Calculations with PBEsol in SIESTA 5.4.2 were run one candidate at a time to find which of 17 crystals that contain aluminium had a Young's modulus of 240.3 GPa, within 10.0 GPa.

The table below gives the volume per atom for each candidate, taken from calculations made earlier.

| candidate | structure | volume per atom (Å³) |
|---|---|---|
| TiAlCu | P3m1 | 14.418 |
| Sr5AlCd4 | P4/mmm | 30.067 |
| Li2AlAg | F-43m | 15.189 |
| Al2GaSb3 | I-4m2 | 29.439 |
| AlCuAg | Imm2 | 14.207 |
| AlP | NiAs type | 16.063 |
| NbAl | Cmmm | 16.523 |
| AlP | zinc blende | 20.751 |
| TiAlFeCo | F-43m | 11.875 |
| HfZn3AlGa2 | C2/m | 17.425 |
| Al3Cu | P4/mmm | 14.584 |
| Sc2AlGaO6 | P-6m2 | 10.696 |
| AlN | NiAs type | 8.557 |
| ScAlN2 | R-3m | 9.806 |
| AlInP2 | P-4m2 | 23.096 |
| Al2SbAs | R3m | 26.253 |
| InAlSb2 | R3m | 32.236 |

For crystals that contain aluminium, earlier results had shown that the volume per atom and the Young's modulus mostly moved in opposite directions, with a larger volume per atom giving a lower Young's modulus. We relied on this when choosing.

1. The calculation for the first candidate, HfZn3AlGa2, gave 129.7 GPa.
2. That was too low, so a crystal with a smaller volume per atom came next: Sc2AlGaO6, whose volume per atom was 10.696 Å³. It gave 238.7 GPa.

With this result close enough to 240.3 GPa, the search among the crystals was complete.